This section searches 10 crystals of space group I4mm for a density of 8.3 g/cm³, with a tolerance of 0.2 g/cm³. The calculations use PBE in VASP 6.6.1 and proceed candidate by candidate.

We know the mean atomic mass of all candidates beforehand. It is given in the table.

```
candidate   mean atomic mass (u)
LaSmCuO4                    59.5
Hf4Ti3C3N4                  67.8
LaAl3Pd                     65.3
Ti2Cu3RuW2                  94.4
Pb5Te2SeS2                 143.4
TaNbWSi6                    69.6
Al2NiPtRu                   81.8
SrCeNiO4                    50.1
LuCo2SiGe                   78.7
CuSnO2                      53.6
```

Among crystals of space group I4mm, a higher mean atomic mass has mostly gone with a higher density in earlier results. The search uses this to choose among the candidates. The search starts with Al2NiPtRu. The result is 9.8 g/cm³. This is too high, so a crystal with a lower mean atomic mass comes next. It is LaSmCuO4, with a mean atomic mass of 59.5 u, and it gives 7.1 g/cm³. Through the two latest results we draw a straight line, which meets the target near a mean atomic mass of 69.4 u. We take TaNbWSi6, with 69.6 u, and obtain 8.0 g/cm³. The result falls short of the target. We therefore turn to LuCo2SiGe, whose mean atomic mass of 78.7 u is higher. Its value is 8.8 g/cm³. The rule that guided the search, together with the results obtained, points to a mean atomic mass between 69.6 u and 78.7 u. No candidate that remains untried has a mean atomic mass in this range. The search therefore ends here without a result. Of the crystals computed, TaNbWSi6 came closest, with 8.0 g/cm³.